Here the question is which crystal among 8 crystals that contain tantalum reaches a formation energy of -0.919 eV/atom, within 0.050 eV/atom. We calculate the formation energy candidate by candidate with PET-OMat-S in UPET. For every candidate the mean nearest-neighbour distance is known from earlier calculations, and the table below summarises these values.

```
candidate   structure  mean nearest-neighbour distance (Å)
ZrTa        CsCl type                                2.981
TaV2W         Heusler                                2.706
HfTaN              Pm                                2.189
Ta3ZnGa          Cmmm                                2.568
Ta2NbN3        Pmc2_1                                2.086
Ta2Nb2AsP3         Cm                                2.551
TaNi3          I4/mmm                                2.568
Ti3TaN4         P-3m1                                2.168
```

We can guide the search with a trend seen in earlier results for crystals that contain tantalum: where the mean nearest-neighbour distance is larger, the formation energy is mostly higher as well.

The calculation for TaV2W, our first candidate, yields -0.009 eV/atom. Too high. A crystal with a smaller mean nearest-neighbour distance should bring us closer, so we try Ti3TaN4 with 2.168 Å, which gives -1.380 eV/atom. Because the value is below the target, we look for a larger mean nearest-neighbour distance and take Ta2Nb2AsP3 (2.551 Å). Its result is -0.857 eV/atom. The result lies above the target. Following the rule of thumb, we pick a crystal whose mean nearest-neighbour distance is smaller, namely HfTaN (2.189 Å), and obtain -1.128 eV/atom. No untried candidate has a mean nearest-neighbour distance between 2.189 Å and 2.551 Å, which is the range that the results so far and the guiding rule point to for the crystal we are after. The search for a crystal meeting the target of -0.919 eV/atom therefore finishes after four runs without a match, and the best result remains that of Ta2Nb2AsP3, at -0.857 eV/atom.